The study seeks the strain along [010] under uniaxial stress at which Ti2TaVSi4 (Pmmm) has a transverse strain of −0.31 %, within 0.03 %. We run PBEsol in Quantum ESPRESSO 7.5 to find it. Runs are available at -1.5, -0.75, +0.75 and +1.5 % and at no other setting.

The search begins at −0.75 %, which gives 0.16 %. The value so far is too high. Since a crystal that is stretched in one direction usually shrinks across it, the search moves to +0.75 %, which gives −0.16 %. Drawing a straight line through the last two results places the target near +1.45 %. We take +1.5 %, the nearest setting we can use, and obtain −0.32 %. The value is close enough to the target, so the search concludes after three runs.